Using r2SCAN in the unnamed plane-wave code, we looked for the biaxial strain in the (001) plane at which the mean nearest-neighbour distance of Cu2GeSe3 (Imm2) equals 2.383 Å to within 0.001 Å. Only the settings -1, -0.5, 0, +0.5 and +1 % are available for runs, so the search is limited to these.

At 0 %, the first calculation yields 2.386 Å.

Our current value is too high. Physics points the way here: stretching a crystal usually moves its atoms apart. Following that, we moved to -0.5 % and obtained 2.383 Å.

This lies within the tolerance of the target, so the search ends here, after two runs.